To find the biaxial strain in the (001) plane at which TaMnAlRu (F-43m) has a mean nearest-neighbour distance of 2.636 Å (within 0.001 Å), calculations were run with PBE using SIESTA 5.4.2. Calculations exist at -1.5, -1, -0.5 and 0 %. Settings in between were not run.

The first setting tried is 0 %, and the result is 2.644 Å.

At this point the value is too high. The search continues on the side given by the fact that stretching a crystal usually moves its atoms apart, which leads to -0.5 % and a result of 2.640 Å.

A linear estimate from the last two runs gives about -1.00 %. The next run is therefore at -1 %, the nearest available setting, and the result is 2.636 Å.

Since this falls within the tolerance, the search is complete.

The runs described above are summarised in the table below, in the order in which they were performed.

| strain (%) | mean nearest-neighbour distance (Å) |
|---|---|
| 0 | 2.644 |
| -0.5 | 2.640 |
| -1 | 2.636 |